The goal is a maximum zone-centre vibration frequency of 822 cm⁻¹ for Mg3B2S6 (Pnnm), within 1 cm⁻¹, by adjusting the share of B replaced by Al. The runs below were done with PET-MAD-S 1.6 in UPET 0.3.1. Runs can be set up at 25, 50, 75 and 100 %, but not at any setting other than these.

A first run at 75 % comes out at 810 cm⁻¹.

This is too low. One run does not show which direction to move in, so the second run is at 50 %, giving 818 cm⁻¹.

The change was in the right direction, only too small. Continuing to 25 % gives 824 cm⁻¹.

Between the neighbouring settings 25 % and 50 % the result passes through 822 cm⁻¹, but neither run lands within tolerance, so no setting qualifies. The nearest is 25 %, giving 824 cm⁻¹. A linear estimate between the two places the target near 33 %.